# Candidates among crystals of three elements with a prescribed band gap

A crystal with a band gap of 4.80 eV, to within 0.20 eV, is to be found among 9 crystals of three elements. Each candidate is calculated in turn with r2SCAN+D4 in the unnamed plane-wave code.

The mean atomic mass of each candidate is already known and is listed below.

| candidate | mean atomic mass (u) |
|---|---|
| KNiF3 (cubic perovskite) | 31.0 |
| CsHgBr3 (cubic perovskite) | 114.6 |
| CuInS2 (chalcopyrite) | 60.6 |
| MnV2O6 (C2/m) | 28.1 |
| K2CO3 (C2/c) | 23.0 |
| AgNO3 (R3m) | 34.0 |
| V2AlC (P6_3/mmc) | 35.2 |
| ZnAl2O4 (spinel) | 26.2 |
| KHF2 (I4/mcm) | 19.5 |

Among crystals of three elements, a higher mean atomic mass has mostly been found together with a smaller band gap in earlier results, and the selection was guided accordingly.

For the first candidate, KNiF3, a value of 2.47 eV is found. With the result too low, KHF2 is taken next, as its mean atomic mass of 19.5 u is lower. It gives 8.04 eV. The straight line through the two latest results indicates a mean atomic mass of about 26.2 u. Among those left, ZnAl2O4, at 26.2 u, is nearest. It yields 4.83 eV. The target 4.80 eV is thereby met, so this crystal was taken as the one looked for.